## The minimum direct gap of Ca3P2 (P-3m1) as a function of the strain along [11-20] under uniaxial stress

The aim of this part is to find the strain along [11-20] under uniaxial stress at which the minimum direct gap of Ca3P2 (P-3m1) reaches 1.079 eV, to within 0.010 eV, using LDA calculations in SIESTA. Only the settings -2, -1, 0, +1 and +2 % were available for the runs.

The first run, at -2 %, gives 1.316 eV. Run one used an end setting and came out too high. That leaves settings on one side only. Next is 0 %, which gives 1.157 eV. A straight line through the last two runs reaches the target at about +1.0 %, so the next run was made at the nearest available setting, +1 %, which gives 1.111 eV. A linear estimate from the last two runs puts the target near +1.7 %, so I chose the nearest available setting, +2 %, where the result is 1.075 eV. This meets the target of 1.079 eV within the tolerance, which brought the search to an end.